### Finding a crystal with a target band gap among crystals that contain aluminium

To find which of 10 crystals that contain aluminium has a band gap of 1.336 eV, within 0.100 eV, we run PBE calculations in SIESTA on one candidate at a time. Before these calculations, the structures had been relaxed with a different method, r2SCAN. For guidance we use the mean atomic mass, which is known for all candidates:

```
candidate           mean atomic mass (u)
Al4As3P (Pmm2)                        45
Al3Cu2Pt (P4/mmm)                     67
Al3InN4 (P-43m)                       31
AlIn3O6 (R3)                          47
TiNbAl2Ru4 (R-3m)                     75
AlBiO3 (P6_3/mmc)                     57
TaAlSiGeO8 (I-4m2)                    36
NbAl3 (I4/mmm)                        43
TaAlO4 (Cmc2_1)                       45
La3Al (P6_3/mmc)                     111
```

Earlier results for crystals that contain aluminium show that those with a higher mean atomic mass mostly have a smaller band gap. We use this to guide the choice. Starting with TaAlO4, we get a band gap of 3.367 eV. This lies above the target. A crystal with a higher mean atomic mass comes next, namely TiNbAl2Ru4 (75 u), and the result is 0.000 eV. Draw a straight line through the last two results: it reaches the target at a mean atomic mass of about 63 u. Among those left, Al3Cu2Pt with 67 u is nearest. Its result is 0.000 eV. The result is below the target, so we move to a lower mean atomic mass. The crystal AlIn3O6, at 47 u, gives 1.767 eV. From the last two results, a linear estimate gives a mean atomic mass of about 52 u. We take AlBiO3, the nearest remaining crystal at 57 u, and get 1.387 eV. This is the crystal we were looking for.